The question is at which strain along [11-20] under uniaxial stress the density of Ti5Al2C3 (R-3m) reaches 4.132 g/cm³, within 0.004 g/cm³. It is answered by r2SCAN calculations in the unnamed code. Runs may be carried out at -1, 0, +1 and +2 %, and at no other settings.

The search is started at -1 %, where 4.187 g/cm³ results. Because stretching a crystal usually lowers its density, a value that is too high indicates on which side the next setting should lie. The setting 0 % was taken and yielded 4.160 g/cm³. About +1.0 % is obtained as a linear estimate from the last two runs. +1 % is the nearest setting available, and 4.133 g/cm³ is found there. The search ends at +1 %, where 4.133 g/cm³ is obtained, after three runs.